## Which of the crystals that contain caesium has the wanted Debye temperature

I want to find, among 11 crystals that contain caesium, one with a Debye temperature of 201 K within 10 K. Each candidate is calculated separately with PBEsol in VASP.

I start from the mean nearest-neighbour distances found in earlier calculations, listed here for each candidate.

| candidate | structure | mean nearest-neighbour distance (Å) |
|---|---|---|
| CsZnP | P-6m2 | 2.80 |
| Cs3RbBr4 | Pm-3m | 3.56 |
| Cs2PtCl6 | Fm-3m | 2.61 |
| CsAlO2 | Fd-3m | 2.16 |
| CsNbF6 | R-3 | 2.06 |
| Cs2TeCl6 | Fm-3m | 2.80 |
| CsMg4P3 | P4/mmm | 2.71 |
| CsKMgTe2 | P-4m2 | 3.18 |
| Cs2TaNbO6 | Fm-3m | 2.22 |
| Cs3LiF4 | Pm-3m | 2.88 |
| Cs4Cl3F | Pm-3m | 3.37 |

Earlier results for crystals that contain caesium show that those with a larger mean nearest-neighbour distance mostly have a lower Debye temperature. I use this to choose the next candidate.

1. For Cs3RbBr4, my first candidate, I obtain 118 K.
2. Since that falls short, I pick CsKMgTe2, with the smaller mean nearest-neighbour distance of 3.18 Å. Its result is 132 K.
3. The result is below the target. Next I try Cs3LiF4, whose mean nearest-neighbour distance is smaller (2.88 Å), and obtain 197 K.

This is the crystal I was looking for, found after three runs.